At which share of Ta replaced by V does the lattice parameter a of Ta2O5 (Pmmn) reach 3.7931 Å, within 0.0050 Å? Calculations with r2SCAN in the unnamed code answer this. Runs are possible only at 0, 6.25, 12.5 and 25 %.

Starting at 25 % yields 3.7828 Å. With the first run at a limit of the range and its value too low, the remaining choices all lie on one side. The run at 12.5 % yields 3.8087 Å. The search ends without a match. Results for 12.5 % and 25 %, which are neighbours among the available settings, lie on either side of 3.7931 Å, yet both fall outside the tolerance. The nearer one is 25 %, with 3.7828 Å. Linear interpolation puts the target at roughly 20.0 %.